## Mean nearest-neighbour distance of MoSi2 (I4/mmm) as a function of pressure

At which pressure does MoSi2 (I4/mmm) attain a mean nearest-neighbour distance of 2.5721 Å, within a tolerance of 0.0008 Å? Calculations with r2SCAN in VASP are used to answer this. Runs can be carried out at 0, 1.5, 3 and 6 GPa only.

At 1.5 GPa, the starting point, the calculation returns 2.5828 Å. At this stage the result is too high. It is known that pressure usually brings the atoms closer together. The search therefore moves to 6 GPa, where the calculated value is 2.5717 Å. This result is within the tolerance, and the search ends after two runs.